Our target is an in-plane stress of 0.7 GPa for Sn (diamond), within 0.1 GPa. We vary the biaxial strain in the (110) plane and calculate each setting with PBEsol in the unnamed code. Runs are available at -1, -0.5, +0.5 and +1 % and at no other setting, so the answer must be one of these.

Our first setting is -1 %. It gives -0.8 GPa. So far the result is too low. We know that more stretching needs more tensile stress. This points us to -0.5 %, and the run there gives -0.4 GPa. If we draw a straight line through the last two results, it hits the target near +0.88 %. At +1 %, the nearest setting, we obtain 0.7 GPa. We are now within the tolerance, so no further run is needed. The search takes three runs in total.

The following table gathers each of these runs in the sequence we performed them.

| strain (%) | in-plane stress (GPa) |
|---|---|
| -1 | -0.8 |
| -0.5 | -0.4 |
| 1 | 0.7 |